# Screening of crystals that contain antimony by mean nearest-neighbour distance

A mean nearest-neighbour distance of 2.56 Å, within 0.02 Å, was sought among 14 crystals that contain antimony by calculating one candidate at a time with PET-MAD-S 1.6 in UPET. Known values of mean atomic mass for the candidates are given in the table.

```
candidate   structure  mean atomic mass (u)
Al8SbAs3P4        R3m                    43
Al2GaSb2As       P3m1                    74
ZnAlSbSe          R3m                    73
Au6SnSb          Pmm2                   178
In4Sb3N         P-43m                   105
GaIn5Sb6           Cm                   115
In8Sb3P5           Pm                    90
GeSb2Te4        I-4m2                   118
Zn6Sb3As         R-3m                    83
Ga4Sb3As         P3m1                    90
Al5Sb2P3          R3m                    47
In5SbAs2P2      I-4m2                    91
AlSb           P4/mmm                    74
AlGaBiSb          R3m                   107
```

Earlier results for crystals that contain antimony show that those with a higher mean atomic mass mostly have a larger mean nearest-neighbour distance. This relation was used to guide the choice of candidates.

For GeSb2Te4, the first candidate, the calculation gave 3.00 Å. Too high a result led to the choice of a crystal with a lower mean atomic mass, namely Al8SbAs3P4 (43 u), which yielded 2.41 Å. According to a linear estimate, a mean atomic mass of about 62 u is required. The nearest candidate left is ZnAlSbSe, at 73 u, which gave 2.52 Å. The two most recent results, joined by a straight line, point to a mean atomic mass of roughly 84 u. Zn6Sb3As, with 83 u, is the nearest remaining candidate, and its calculation gave 2.59 Å. The target having been exceeded, Al2GaSb2As was chosen for its lower mean atomic mass of 74 u. Its calculation gave 2.56 Å. This crystal was therefore identified as the one sought, after five runs.